**A search among crystals that contain carbon for a chosen elastic constant C44**

To find a crystal among 9 crystals that contain carbon with an elastic constant C44 of 86 GPa, within 5 GPa, the candidates were calculated one by one with PET-OMat-S, using UPET. The formation energy of each candidate was already known from earlier calculations and is listed below.

<table>
<tr><th>candidate</th><th>structure</th><th>formation energy (eV/atom)</th></tr>
<tr><td>Nb4V2C3</td><td>P-3m1</td><td>-0.4623</td></tr>
<tr><td>HfCrC2</td><td>P4/mmm</td><td>-0.2143</td></tr>
<tr><td>TaVC2</td><td>R3m</td><td>0.0213</td></tr>
<tr><td>Ge2PbC3</td><td>P3m1</td><td>0.8588</td></tr>
<tr><td>Zr2Nb2MoC5</td><td>R-3m</td><td>-0.5578</td></tr>
<tr><td>ZrAlC2</td><td>P4/mmm</td><td>-0.0377</td></tr>
<tr><td>Si5SnPbC5</td><td>P3</td><td>0.3556</td></tr>
<tr><td>Ge2SnPb3C2</td><td>P3m1</td><td>0.9117</td></tr>
<tr><td>ZrHf4CN4</td><td>R3m</td><td>-1.6655</td></tr>
</table>

For crystals that contain carbon, a higher formation energy had mostly coincided with a lower elastic constant C44 in earlier results, so candidates were selected with this in mind. The search began with HfCrC2, which gave 126 GPa. The value exceeded the target, and Si5SnPbC5, whose formation energy of 0.3556 eV/atom was higher, was calculated next. It gave 89 GPa. With this result the crystal being looked for had been found, after two runs.